**Screening of sulfur-doped crystals for a target change in volume per atom**

The question was which of 13 sulfur-doped crystals would reach a change in volume per atom of 2.605 %, to within 0.200 %. To answer it, the change in volume per atom was calculated for one candidate after another with r2SCAN, using the unnamed plane-wave code. From earlier calculations, the distance to the site's neighbours of every candidate was already known. These values are listed below.

\begin{tabular}{lrrr}
\hline
candidate & crystal structure & defect & mean distance to neighbours (Å) \\
\hline
PdTe2 & CdI2 type & S-doped, cell of 54 atoms & 2.499 \\
SrCuSeF & P4/nmm & S-doped, cell of 32 atoms & 2.382 \\
BaFeO3 & P6\_3/mmc & S-doped, cell of 30 atoms & 2.229 \\
Nb4WCN4 & P3m1 & S-doped, cell of 40 atoms & 2.341 \\
CaV2O6 & C2/m & S-doped, cell of 54 atoms & 2.061 \\
GaCuSe2 & I-42d & S-doped, cell of 32 atoms & 2.305 \\
Sr3MoO6 & P2\_1/c & S-doped, cell of 40 atoms & 2.530 \\
GeSe2 & I-42d & S-doped, cell of 48 atoms & 2.244 \\
Pb2BrClF2 & P4mm & S-doped, cell of 24 atoms & 3.103 \\
PbO2 & Pa-3 & S-doped, cell of 48 atoms & 2.540 \\
MgZn5O6 & P3m1 & S-doped, cell of 36 atoms & 2.254 \\
Ni3O8 & R-3 & S-doped, cell of 33 atoms & 1.592 \\
MnCN2 & R-3m & S-doped, cell of 32 atoms & 1.587 \\
\hline
\end{tabular}

For sulfur-doped crystals, earlier results had shown that a larger distance to the site's neighbours mostly went with a smaller change in volume per atom. The next candidate was chosen with this in mind.

For the first candidate, S-doped GaCuSe2, the change in volume per atom was -0.976 %. Since the result was below the target, I moved to a smaller distance to the site's neighbours and took S-doped Ni3O8 (1.592 Å). This gave 3.697 %. Because the result was too high, the search turned to a larger distance to the site's neighbours. S-doped CaV2O6, with a distance to the site's neighbours of 2.061 Å, gave 2.580 %. The result was within the tolerance, so this crystal was the one looked for.